Searching crystals of two elements for a target band gap

I ask which of 12 crystals of two elements has a band gap of 3.474 eV, within 0.200 eV, and calculate the band gap one candidate at a time with revPBE0 in VASP. Before these calculations, I relaxed the crystal structures with a different method, r2SCAN.

Each candidate's mean atomic mass is known in advance, as listed in the following table.

| candidate | structure | mean atomic mass (u) |
|---|---|---|
| ZrO2 | Pca2_1 | 41.07 |
| SiO2 | Fd-3m | 20.03 |
| GaN | P4_2/mnm | 41.87 |
| HgTe | zinc blende | 164.09 |
| GaN | zinc blende | 41.87 |
| HfO2 | Pca2_1 | 70.16 |
| GaN | wurtzite | 41.87 |
| GaN | NiAs type | 41.87 |
| InO | I4/mmm | 65.41 |
| MgTe | wurtzite | 75.95 |
| AlO | I4/mmm | 21.49 |
| GaO | I4/mmm | 42.86 |

Since earlier results for crystals of two elements mostly pair a higher mean atomic mass with a smaller band gap, I use the mean atomic mass to pick which candidate to try. I begin with InO and find a band gap of 2.303 eV. Since the value is too low, the next candidate should have a lower mean atomic mass. I take GaO (42.86 u), which yields 3.548 eV. This crystal is the one sought, as its value is close enough to 3.474 eV to meet the tolerance.